Using PBEsol in Quantum ESPRESSO 7.5, we calculate the minimum direct gap of BeO (wurtzite) at several values of the pressure until it reaches 7.654 eV, within 0.030 eV. Here the available settings are 0, 3, 6 and 12 GPa, and results exist for no others.

Starting at 0 GPa, the result is 7.523 eV.

We started at one end of the available settings, and the value there is too low. Only the settings on the opposite side can help, so the next run uses 6 GPa and yields 7.798 eV.

A linear estimate based on the last two runs gives about 2.9 GPa. The nearest possible setting, 3 GPa, yields 7.663 eV.

With this result inside the tolerance, the search is finished.